# Screening crystals of three elements by minimum direct gap

Among 14 crystals of three elements, one with a minimum direct gap of 4.412 eV (tolerance 0.100 eV) is sought. Each candidate is calculated separately, HSE06+D3(BJ) in the unnamed plane-wave code. The crystal structures had been relaxed with r2SCAN+D3(BJ) before these calculations.

The mean atomic mass is already known for every candidate:

```
candidate	structure	mean atomic mass (u)
Ge3As2P	C2/m	66.5
Pt2Sn3S10	C2/m	71.1
H2Se6C7	P-1	37.3
Zn2In2S5	R3m	57.9
CdH6C2	P2_1/c	15.8
H2C7O6	P-1	12.1
Al2GaTe3	C2/m	84.4
CuC2N3	Cmcm	21.6
AgC2N3	Cmcm	29.0
H2C7S6	P-1	18.6
Te6H2C7	P-1	56.8
H8Se3C16	P2_12_12_1	16.2
ScSiSe3	R-3	62.0
TiGeTe6	C2/m	110.8
```

Earlier results for crystals of three elements show that those with a higher mean atomic mass mostly have a smaller minimum direct gap. This guides the choice of the next candidate.

First candidate: TiGeTe6, minimum direct gap 0.751 eV. The result is too low. Moving to a lower mean atomic mass, AgC2N3 at 29.0 u gives 4.419 eV. The result is close enough to 4.412 eV, and the search ends with this crystal.